**Finding the biaxial strain in the (0001) plane that sets the volume per atom of NaSbO3 (R-3)**

This search looks for the biaxial strain in the (0001) plane at which the volume per atom of NaSbO3 (R-3) comes to 13.851 Å³, within 0.040 Å³. Each run uses PBE in VASP. Only the values -1.2, 0, +1.2 and +2.4 % can be sampled in the calculations.

The starting point is +2.4 %. It gives 14.099 Å³. The last value was too high. It is known that stretching a crystal usually gives it more volume. This points to +1.2 % as the next setting. The run gave 13.853 Å³. This value is close enough to the target. The search is complete after two runs.